## Fermi velocity screening of crystals of two elements

We calculate the Fermi velocity of 13 crystals of two elements one by one with LDA in FLEUR MaX-R8.1 until one lands within 0.20 ×10⁵ m/s of 3.16 ×10⁵ m/s. A prior PBE+D3(BJ) relaxation fixes the structures used here. Each candidate's mean atomic mass is already known and appears below.

<table>
<tr><th>candidate</th><th>structure</th><th>mean atomic mass (u)</th></tr>
<tr><td>TaSe2</td><td>R3m</td><td>113</td></tr>
<tr><td>SiTe2</td><td>CdI2 type</td><td>94</td></tr>
<tr><td>IrS2</td><td>CdI2 type</td><td>85</td></tr>
<tr><td>MnS</td><td>P4/nmm</td><td>43</td></tr>
<tr><td>PdTe2</td><td>CdI2 type</td><td>121</td></tr>
<tr><td>TaS2</td><td>R-3m</td><td>82</td></tr>
<tr><td>TaO2</td><td>R-3m</td><td>71</td></tr>
<tr><td>Ca2P</td><td>R-3m</td><td>37</td></tr>
<tr><td>AlSb</td><td>R-3m</td><td>74</td></tr>
<tr><td>AuSe</td><td>C2/m</td><td>138</td></tr>
<tr><td>VS2</td><td>R-3m</td><td>38</td></tr>
<tr><td>LaI2</td><td>I4/mmm</td><td>131</td></tr>
<tr><td>PtBi2</td><td>I4/mmm</td><td>204</td></tr>
</table>

Earlier results show a trend within crystals of two elements. A higher mean atomic mass mostly comes with a higher Fermi velocity, which points to the next candidate.

The first calculation, for AlSb, returns a Fermi velocity of 10.99 ×10⁵ m/s. Above target. Next comes Ca2P, with a lower mean atomic mass (37 u), and the result is 2.69 ×10⁵ m/s. A straight line through the last two results puts the target at a mean atomic mass of about 39 u. The closest remaining candidate is VS2, at 38 u, and it gives 3.29 ×10⁵ m/s. The result lies within the tolerance, so this is the crystal we look for, found after three runs.